Which of 13 films with (10-10) faces has a surface energy of 0.35 J/m², within 0.04 J/m²? Candidates are calculated one at a time with MACE-MPA-0 in MACE 0.3.16. The table below collects the mean nearest-neighbour distance of each candidate, known from previous calculations.

```
candidate	crystal structure	film	mean nearest-neighbour distance (Å)
MgZn5O6(10-10)	P31m	14.8 Å	1.9700
CsCaBr3(10-10)	P6_3/mmc	13.4 Å	3.0818
Al2Co(10-10)	P-3m1	4.8 Å	2.4960
Al5InSb6(10-10)	P31m	13.1 Å	2.6824
LaZnPd2(10-10)	P6_3/mmc	3.8 Å	2.6294
MnPdGe(10-10)	P-62m	10.1 Å	2.5757
ZrHf2CN2(10-10)	P-3m1	8.4 Å	2.1535
In3Sb2As(10-10)	P-3m1	3.5 Å	2.7880
ZrGe(10-10)	NiAs type	13.2 Å	2.7326
Ta2NbO6(10-10)	P-3m1	9.4 Å	1.9894
AlGaInAs3(10-10)	P6_3mc	10.6 Å	2.5029
MgAlAu2(10-10)	P6_3/mmc	11.5 Å	2.6646
Mg3Zn2CdTe6(10-10)	P31m	6.7 Å	2.6892
```

For films with (10-10) faces, past results show a larger mean nearest-neighbour distance usually together with a lower surface energy. Candidates are picked accordingly. Starting with Al5InSb6(10-10), the result is 0.45 J/m². Above target, so the next pick is ZrGe(10-10), whose mean nearest-neighbour distance, 2.7326 Å, is larger. Result: 1.13 J/m². This goes the wrong way, with ZrGe(10-10) further from the target than the previous candidate. More than mean nearest-neighbour distance matters here, and the search carries on. With the value too high, CsCaBr3(10-10) comes next for its larger mean nearest-neighbour distance of 3.0818 Å, and it gives 0.08 J/m². With the value too low, In3Sb2As(10-10) comes next for its smaller mean nearest-neighbour distance of 2.7880 Å, and it gives 0.33 J/m². Close enough to 0.35 J/m². This crystal is the one, found after four runs.